# Finding a crystal with a set band gap among crystals that contain copper

Task: among 11 crystals that contain copper, find one with a band gap of 2.610 eV ± 0.100 eV. Each candidate is calculated separately with GFN1-xTB in tblite 0.8.0.

The candidates and their known mean atomic mass:

\begin{tabular}{lrr}
\hline
candidate & structure & mean atomic mass (u) \\
\hline
CuC6 & P6/mmm & 19.37 \\
CdCu2I4 & I-42m & 106.73 \\
CuAgBr2 & P-4m2 & 82.81 \\
CuAgCl2 & P-4m2 & 60.58 \\
Cu3AuCl4 & I4/mmm & 66.18 \\
CuAgBr2 & P4/mmm & 82.81 \\
Cu3IBr2 & P-3m1 & 79.56 \\
Cu2ICl & Pmc2\_1 & 72.36 \\
CuCl2 & fluorite & 44.82 \\
Cu3I2Br & Cc & 87.39 \\
CuBr & rock salt & 71.72 \\
\hline
\end{tabular}

Guide for the choice: in earlier results for crystals that contain copper, the band gap was mostly larger where the mean atomic mass was higher.

1. CuAgBr2 (P-4m2) comes first and gives 2.111 eV.
2. The value falls short of the target, so the next candidate has a higher mean atomic mass. Cu3I2Br, at 87.39 u, gives 2.480 eV.
3. Below the target. Next is CdCu2I4, whose mean atomic mass is higher at 106.73 u, with a result of 2.568 eV.

This crystal matches the target value 2.610 eV, so the search stops after three runs.